We search for the biaxial strain in the (001) plane that brings the volume per atom of TiCo3Ir3Mo (P-4m2) to 12.87 Å³ within 0.02 Å³, using PBEsol in VASP. We can run calculations only at -1, 0, +1 and +2 %.

The first run, at 0 %, gives 12.74 Å³. The current result is too low, and stretching a crystal usually gives it more volume. The search therefore tries +2 % next and obtains 13.01 Å³. A straight line through the last two runs reaches the target at about +1.0 %. The nearest available setting is +1 %, which gives 12.87 Å³. That result meets the tolerance, and the search ends after three runs.